The question was which of 10 films that contain carbon had an electron affinity of 3.05 eV, within 0.06 eV. We calculated the electron affinity one candidate at a time, with HSEsol in VASP 6.6.1. The geometries came from an earlier relaxation with PBEsol.

The band gap of every candidate was already known from earlier calculations. Here they are.

```
candidate         crystal structure              film  band gap (eV)
SnC(10-10)                   P6_3mc   9.2 Å, H-capped          2.710
VInC2(11-20)                    R3m            10.2 Å          0.981
Al6SeC3S2(10-10)               P31m            10.4 Å          2.315
TiSiC2(11-20)                  P3m1             6.5 Å          1.651
SiC(11-20)                 wurtzite  10.8 Å, H-capped          3.645
Al2CO(11-20)                  P-6m2             8.6 Å          3.241
Al4C3(11-20)                   R-3m             8.3 Å          1.661
Si3GeC2(010)                     Cc            15.1 Å          0.313
Si3PbC4(11-20)                 P3m1             8.1 Å          0.792
Al2CS(11-20)                    R3m             3.4 Å          2.621
```

Earlier results for films that contain carbon showed a pattern. Those with a larger band gap mostly had a smaller electron affinity. This guided the choice.

1. A first calculation on VInC2(11-20) gave an electron affinity of 3.57 eV.
2. This was too high. We picked TiSiC2(11-20), with a larger band gap of 1.651 eV. The result was 3.07 eV.

This was the one. It met the target of 3.05 eV, and the search ended after two runs.